The pressure that gives Y2Br3N (Ibam) a chosen lattice parameter c

The task is to find a pressure for Y2Br3N (Ibam). At that pressure, the lattice parameter c should be 6.2344 Å, within 0.0100 Å. Calculations with SevenNet-l3i5 in SevenNet answer this. The settings at which a calculation may be performed are restricted to 0, 1.5, 3 and 4.5 GPa.

At 0 GPa, the first run yields 6.3162 Å.

So far the result was too high. It is known that pressure usually shortens the lattice parameters. That pointed to 3 GPa as the next setting. The run gave 6.2126 Å.

The results at 0 GPa and 3 GPa bracket the target. A run at 1.5 GPa lies in between. It gives 6.2606 Å.

Between 1.5 GPa and 3 GPa there is no other setting. The target, 6.2344 Å, falls between their results. Neither is close enough. The best result is 6.2126 Å, from 3 GPa. Interpolating linearly gives an estimate of about 2.3 GPa.

Below is a summary of all runs. They follow the order in which they were carried out.

```
pressure (GPa)   c (Å)
0               6.3162
3               6.2126
1.5             6.2606
```